I search for the share of Se replaced by S that brings the band gap of PtSe2 (single layer) to 1.68 eV ± 0.01 eV, calculating with PBE in Quantum ESPRESSO 7.5. Runs are available at 33.3, 66.7, 83.3 and 100 % and at no other settings.

My first run is at 100 %. It gives 1.76 eV. My first run used the setting at one end of the range, and its result came out too high. That leaves only settings on one side, so I ran 66.7 % next, which gives 1.60 eV. Drawing a straight line through the last two results puts the target near 83 %. At 83.3 %, the nearest setting, I obtain 1.68 eV. This meets the target within the tolerance, which ends the search after three runs.